**Locating the strain along [1-100] under uniaxial stress at which Al2InN3 (P3m1) attains a given volume per atom**

Using PET-MAD-S 1.6+D3(BJ) in UPET, we determined the strain along [1-100] under uniaxial stress required for the volume per atom of Al2InN3 (P3m1) to equal 11.933 Å³ within 0.010 Å³. Runs are available at -3, -2, -1 and 0 % and at no other settings.

The search started at -1 %, where the value obtained was 11.900 Å³. It is known that stretching a crystal usually gives it more volume. With the current value too low, the search moved to 0 %, where the result was 11.959 Å³. No setting met the tolerance. The target of 11.933 Å³ lies between the results for -1 % and 0 %, which are neighbouring settings, but neither result is close enough. The nearer of the two is 0 %, with 11.959 Å³, and linear interpolation between them places the target at about -0.4 %.